The aim is to find the biaxial strain in the (001) plane at which the density of GeSn3Se3S5 (Pm) reaches 4.89 g/cm³, within 0.01 g/cm³. This is determined by calculations with PET-MAD-S 1.6+D3(BJ) in UPET. Runs can be performed at -0.8, 0, +0.8 and +1.6 %, and at no other setting.

Run 1 is made at 0 % and gives 4.93 g/cm³. It is known that stretching a crystal usually lowers its density. As the value was too high, the search moved to +0.8 %, and the result was 4.89 g/cm³. This is within the tolerance, and the search was stopped after two runs.